We wish to determine the pressure that brings the lattice parameter c of Ti2SnPbO6 (P4/mmm) to 7.8027 Å, to within 0.0030 Å. The calculations are made in VASP with PBEsol. The calculations can be carried out only at the following settings: 0, 1.5, 3 and 4.5 GPa.

We begin at 0 GPa and obtain 7.8223 Å. The value so far is too high. We know that pressure usually shortens the lattice parameters, so the next setting to try is 3 GPa. It gives 7.7826 Å. A straight line through the last two results reaches the target at about 1.5 GPa. The nearest available setting is 1.5 GPa, which gives 7.8021 Å. Since this value is close enough to the target of 7.8027 Å, the search is complete. It took three runs.

The following table summarizes the runs discussed so far, arranged in the sequence in which they were performed.

| pressure (GPa) | c (Å) |
|---|---|
| 0 | 7.8223 |
| 3 | 7.7826 |
| 1.5 | 7.8021 |